Our question is at what pressure the change in volume per atom of ZrPtAs2Cl2 (P2/m) reaches -5.12 %, allowing a tolerance of 0.40 %. To answer it, we run calculations with r2SCAN+D3(BJ) in VASP 6.6.1. Only 1.5, 3, 4.5 and 6 GPa are available as settings for the runs, and any answer must be chosen from among them.

We begin with a first run at 4.5 GPa, which gives -7.82 %. That lies below the target, and one run alone cannot tell us the direction. A second run at 1.5 GPa gives -2.74 %.

If we draw a straight line through the two most recent results, it meets the target near 2.9 GPa. We therefore run at 3 GPa, the closest available setting, and get -5.25 %. The result lies within the tolerance, which means the search is finished. Reaching -5.12 % took three runs.